This memo tracks a search through 12 films with (001) faces that contain germanium for a work function of 4.61 eV, within 0.04 eV. Each candidate is run separately with PBEsol in GPAW.

For each candidate, the mean nearest-neighbour distance from earlier calculations is listed below.

\begin{tabular}{lrrr}
\hline
candidate & crystal structure & film & mean nearest-neighbour distance (Å) \\
\hline
TiW2Si2Ge(001) & – & 12 Å, Ti at the surface & 2.6050 \\
Ru2SiGe(001) & P2\_1 & 14.3 Å & 2.4020 \\
TaGe2(001) & Fddd & 4.4 Å & 2.6193 \\
W3Si5Ge(001) & C2 & 6.6 Å & 2.5209 \\
Ti2Si3Ge(001) & P2/c & 8.6 Å & 2.5144 \\
TiTaRu2Ge2(001) & – & 12 Å, Ta at the surface & 2.6014 \\
CoPdGe2(001) & P2\_1 & 4.9 Å & 2.3933 \\
CoGe(001) & P2\_13 & 6.8 Å & 2.3347 \\
TiRuGe(001) & – & 12 Å, Ti at the surface & 2.5841 \\
ZrGe(001) & rock salt & 10.8 Å & 2.6662 \\
CoNiSiGe(001) & P2\_1/m & 11.7 Å & 2.2852 \\
HfGe2(001) & Cmcm & 7.5 Å & 2.6263 \\
\hline
\end{tabular}

Within films with (001) faces that contain germanium, the work function is mostly smaller when the mean nearest-neighbour distance is larger, based on earlier results. We lean on that here. Starting with HfGe2(001), we get a work function of 4.23 eV. Below target, so on to Ti2Si3Ge(001), where the mean nearest-neighbour distance is smaller (2.5144 Å). It gives 3.92 eV. That went the wrong way. Ti2Si3Ge(001) does not follow the rule of thumb, which tells us mean nearest-neighbour distance is not all that counts. On with the search. We fell short, so the next pick has a smaller mean nearest-neighbour distance. That is CoGe(001), with 2.3347 Å, giving 4.59 eV. This crystal fits the requirement, which wraps up the search after three runs.